The task is to find the biaxial strain in the (0001) plane at which the volume per atom of AgPtRu2 (P3m1) reaches 14.31 Å³, within 0.05 Å³. This is answered by calculations with r2SCAN in GPAW 26.7.0. Runs are possible at -3, -1.5, 0, +1.5 and +3 %, and at no intermediate or other setting.

The search begins at −1.5 %, where the result is 14.61 Å³. It is known that stretching a crystal usually gives it more volume. As the value so far is too high, the next setting lies on the side this indicates, and the run at −3 % gives 14.34 Å³. This is within the tolerance, and the search ends here.